Sought: a crystal, out of 8 films with (11-20) faces, whose minimum direct gap is within 0.1 eV of 4.6 eV. Method: PBE. Program: CP2K 2026.2. One candidate per run. The mean nearest-neighbour distance of each candidate, known from earlier calculations, is listed below.

```
candidate,crystal structure,film,mean nearest-neighbour distance (Å)
LaAgO2(11-20),R-3m,7.7 Å,2.121
ScCuS2(11-20),P3m1,5.6 Å,2.322
RbAsF6(11-20),R-3,11.7 Å,1.944
LuYO3(11-20),P3m1,5.4 Å,2.128
Li4PCl(11-20),R-3m,10.5 Å,2.404
SnPbSe2(11-20),R-3m,4.3 Å,2.814
Ag2BrCl(11-20),R-3m,6.1 Å,2.792
Al2AsP(11-20),R3m,3.9 Å,2.340
```

The selection uses a trend seen in earlier results for films with (11-20) faces: a larger mean nearest-neighbour distance mostly comes with a smaller minimum direct gap.

The first candidate is SnPbSe2(11-20). Its minimum direct gap comes out as 1.4 eV.

The value is below the target. The next candidate, RbAsF6(11-20), has a smaller mean nearest-neighbour distance (1.944 Å) and gives 4.6 eV.

This meets the target within the tolerance, and the search among the crystals ends here.